### Search among crystals of space group Cm that contain tellurium for a target volume per atom

Which of 12 crystals of space group Cm that contain tellurium has a volume per atom of 26.447 Å³, within 0.500 Å³? The volume per atom is calculated with r2SCAN in the unnamed code, one candidate at a time.

For every candidate the mean atomic mass is available beforehand:

```
candidate,mean atomic mass (u)
CdCu2PbTeS3,83.81
Cd2PbTe2Se,127.70
GaIn3Te2S4,79.76
MgCdTe2,97.98
CdAu2PbTeS3,117.17
Co3Ni3Sn4Te2S2,81.93
CdAg2PbTeS3,94.89
Zn3HgTeS3,77.56
ZnBe2CdTe2Se2,76.12
YScAsTe,84.10
Y5ScAs3Te3,91.42
Cd2Cu4Si2Te3Se5,82.05
```

The candidates are crystals of space group Cm that contain tellurium. Earlier results for crystals of space group Cm that contain tellurium indicate that a higher mean atomic mass mostly comes with a larger volume per atom, and this guides which candidate is tried. First candidate: YScAsTe, giving 25.029 Å³. Too low: the search moves to a higher mean atomic mass, choosing Y5ScAs3Te3 (91.42 u). The result is 26.356 Å³. The search stops here, since this crystal meets the target. Total: two runs.